# The maximum zone-centre phonon frequency without LO shift of crystals of space group C2 and the search for a specified value

This search examines 12 crystals of space group C2 for a maximum zone-centre phonon frequency without LO shift of 172 cm⁻¹, with a tolerance of 20 cm⁻¹. Each candidate is calculated individually with PET-OMAD-S, using UPET. For each candidate, the volume per atom is available from earlier calculations. The values are as follows.

```
candidate	volume per atom (Å³)
ZrSi5Ge6	22.497
Ta3SiGe5	15.557
Li2HfMoO6	12.050
Ge9Pb	19.695
NaV2BiO7	15.047
ScInN2	11.884
Ta2Nb2Bi3As	21.093
ZrTiNb4N6	10.528
TiMoSi2Ge2	14.299
Ga9Pb	19.395
YScN2	12.746
Si5Ge6Sn	22.250
```

In earlier results for crystals of space group C2, the crystals with a larger volume per atom mostly have a lower maximum zone-centre phonon frequency without LO shift. The search makes use of this.

The first candidate is TiMoSi2Ge2, with a calculated maximum zone-centre phonon frequency without LO shift of 386 cm⁻¹.

As the result exceeds the target, the next candidate should have a larger volume per atom. Ga9Pb, at 19.395 Å³, is chosen and yields 185 cm⁻¹.

The search among the crystals is therefore complete, with this crystal meeting the target of 172 cm⁻¹.